# Searching over the strain along [110] under uniaxial stress for a target mean nearest-neighbour distance in In4Ni3Sn (P4mm)

For In4Ni3Sn (P4mm), which strain along [110] under uniaxial stress gives a mean nearest-neighbour distance of 2.7594 Å, to within 0.0007 Å? Calculations with r2SCAN, run in VASP 6.6.1, will tell us. The set of available settings is limited to 0, +0.75, +1.5 and +2.25 %.

A first run at 0 % yields 2.7607 Å. At the extreme setting the value is too high. With no setting further out to try, the search has to continue on the opposite side, and +1.5 % is the next candidate. Its result is 2.7542 Å.

Since the target falls between the values obtained at 0 % and +1.5 %, we try +0.75 %, which lies between them, and obtain 2.7573 Å. No available setting meets the target. The results for the neighbouring settings 0 % and +0.75 % bracket 2.7594 Å, yet both lie outside the tolerance. The best we can do is 0 %, which gives 2.7607 Å, and linear interpolation puts the target at roughly +0.29 %.